## Finding a crystal with a given longitudinal speed of sound among crystals of space group Pmm2

Among 14 crystals of space group Pmm2, which one has a longitudinal speed of sound of 5.5 km/s, within 0.1 km/s? Calculations with PBE in VASP 6.6.1 check one candidate at a time.

The mean nearest-neighbour distance of every candidate is known from earlier calculations. Here they are.

```
candidate    mean nearest-neighbour distance (Å)
Mg2Cd2TeSe3                               2.6489
Mg2CdHgTe3S                               2.6751
Cd4TeS3                                   2.6090
InAuPdPt                                  2.8488
Al4SbAsP2                                 2.4534
NiPdGe2                                   2.4748
Al2GaInSb4                                2.7139
AlGaBiSb                                  2.7294
MgCdPCl                                   2.4964
CdAg2Pb                                   3.0127
BaSrTiSnO6                                2.1315
SrCdPCl                                   2.6980
CaCdPCl                                   2.6278
Ni2SiGe                                   2.3676
```

Among crystals of space group Pmm2, earlier results link mean nearest-neighbour distance and longitudinal speed of sound. A larger mean nearest-neighbour distance mostly means a lower longitudinal speed of sound. We pick candidates on that basis. Start with Mg2Cd2TeSe3. The result is 3.7 km/s. Below the target. The next candidate, Ni2SiGe, has a smaller mean nearest-neighbour distance of 2.3676 Å. It gives 5.3 km/s. Too low. Next is BaSrTiSnO6, whose mean nearest-neighbour distance is smaller (2.1315 Å). The result is 6.3 km/s. Step back over the results. The rule and the values so far bound the mean nearest-neighbour distance from 2.1315 Å to 2.3676 Å. No untried candidate fits inside these bounds. Best value reached: 5.3 km/s, for Ni2SiGe. Runs made in total: three runs.